For Cu3Ag3Sn2 (Pm), the strain along [001] under uniaxial stress is adjusted until the calculated volume per atom lies within 0.005 Å³ of 17.374 Å³. All runs use PBE in SIESTA. Calculations are available only at the following settings: -1, 0, +1 and +2 %.

Run 1: at 0 %, result 17.343 Å³. Present result: too low. Relevant relation: stretching a crystal usually gives it more volume. Next setting: +2 %. Result at +2 %: 17.410 Å³.

The linear estimate based on the last two runs is +0.9 %. At +1 %, the nearest setting available, the result is 17.373 Å³. The result lies within the tolerance, so the search ends here.